Question: at which pressure does the density of Sr2ZrNbO6 (P4/mmm) reach 5.509 g/cm³, within 0.010 g/cm³? Answered by calculations with PBE in VASP. Only the settings 0, 2, 4 and 8 GPa are available for calculation.

The first run is at 8 GPa and gives 5.657 g/cm³. Result so far: too high. Known relation: pressure raises the density. Next setting accordingly: 4 GPa. Value: 5.538 g/cm³. Continuing in the same direction, to 2 GPa: 5.474 g/cm³. Between 2 GPa and 4 GPa there is no further setting, and the target of 5.509 g/cm³ lies between their results. Neither result is within the tolerance. The best available is 4 GPa, which gives 5.538 g/cm³. Interpolating linearly gives an estimate of about 3.1 GPa for the target.